### Finding the right pressure for a target shortest interatomic distance in Au (fcc)

Using PBE in the unnamed code, I looked for the pressure at which the shortest interatomic distance of Au (fcc) equals 2.946 Å to within 0.003 Å. Only the following settings could be computed: -2, -1, 0, 0.9, 2.1, 4.5, 9, 15 and 30 GPa.

My first run, at -2 GPa, gives 2.954 Å. So far the value was too high. It is well established that pressure usually brings the atoms closer together, so the next setting to try was 2.1 GPa, and it gave 2.925 Å. A straight line through the last two runs reaches the target at about -0.87 GPa. The nearest setting available is -1 GPa, and it gives 2.947 Å. At -1 GPa, the result of 2.947 Å is close enough to 2.946 Å. It took three runs.